**CoNiSi4 (P4/mmm): adjusting biaxial strain in the (001) plane to reach a target mean nearest-neighbour distance**

Target: a mean nearest-neighbour distance of 2.284 Å for CoNiSi4 (P4/mmm), with a tolerance of 0.001 Å. The setting to vary is the biaxial strain in the (001) plane, and the calculations use PBEsol in VASP. The settings available for the runs are -4.5, -3, -1.5 and 0 %, and no others.

At -1.5 %, the first result is 2.292 Å.

The value so far is too high. Since stretching a crystal usually moves its atoms apart, we move to -4.5 %, which gives 2.277 Å.

Following a straight line through the two latest results, the target should lie near -3.1 %. The run at -3 %, the nearest setting, gives 2.284 Å.

This meets the target of 2.284 Å within the tolerance. The search is complete.